Which of 9 crystals of space group C2/m that contain molybdenum has a density of states near the Fermi level of 0.505 states/eV per atom, within 0.009 states/eV per atom? We calculate the density of states near the Fermi level with PBE in VASP, one candidate at a time.

Our starting point is the mean atomic mass of each candidate, listed below.

```
candidate	mean atomic mass (u)
Ti2WMoC4	53
Nb2W2Mo	130
MoAs2	82
W2Mo3	131
Nb2V2WMo	95
ZrTi2MoC4	41
W3Mo2	149
VPt4Mo	155
Ta2WMo2	148
```

Earlier results on crystals of space group C2/m that contain molybdenum point to a trend: where the mean atomic mass is higher, the density of states near the Fermi level is mostly higher. This trend guides the choice.

We begin the search with W2Mo3 and obtain 0.574 states/eV per atom. That is too high, so we turn to a crystal with a lower mean atomic mass: MoAs2, with 82 u. It gives 0.376 states/eV per atom. The value is too low. Next comes Nb2W2Mo, whose mean atomic mass of 130 u is higher, and it gives 0.510 states/eV per atom. We find our crystal in Nb2W2Mo, with 0.510 states/eV per atom, after three runs.